Tuning the volume per atom of ZnFeTe2 (P-4m2) through the biaxial strain in the (001) plane

Calculations with rev-vdW-DF2 in VASP are used to find the biaxial strain in the (001) plane at which the volume per atom of ZnFeTe2 (P-4m2) comes to 25.1 Å³, within 0.1 Å³. The available runs cover 0, +1.2, +2.4 and +3.6 % and nothing in between.

We start at +3.6 % and obtain 25.8 Å³. So far the result is too high, and stretching a crystal usually gives it more volume. That points the search toward +2.4 %, where the value becomes 25.5 Å³. A linear estimate based on the last two runs lands at about +0.8 %, so the next run uses +1.2 %, the nearest available setting. It gives 25.2 Å³. This lies close enough to the target to end the search.